Effective hole mass among crystals that contain zinc

Among 11 crystals that contain zinc, find one with an effective hole mass of 0.478 mₑ to within 0.040 mₑ. Each candidate needs its own PBE+D3 calculation in SIESTA 5.4.2.

The table shows the minimum direct gap for every candidate, taken from earlier calculations.

```
candidate    structure  minimum direct gap (eV)
ZnCd5Se4S2        P3m1                    0.847
MgZn2CdTe4       P-4m2                    1.413
CaZn2P2          P-3m1                    1.167
Zn3Cd4Te6Se         Cm                    0.839
MgZnCd2S4       P222_1                    1.959
MgZn4Se5           R3m                    1.536
Zn6TeSeS4           R3                    1.573
ZnPbTe2           P3m1                    1.025
CsLiZnF4        P4/mmm                    5.040
Zn5Te4Se           R3m                    0.788
MgZnO2            R-3m                    2.899
```

For crystals that contain zinc, earlier results link minimum direct gap and effective hole mass. Where the minimum direct gap is larger, the effective hole mass is mostly larger too. That steers the search.

We begin with MgZn4Se5. It gives 0.295 mₑ.

The value falls short. We choose MgZnCd2S4 next, since its minimum direct gap, 1.959 eV, is larger. It gives 0.438 mₑ.

This crystal meets the target of 0.478 mₑ. The search is complete.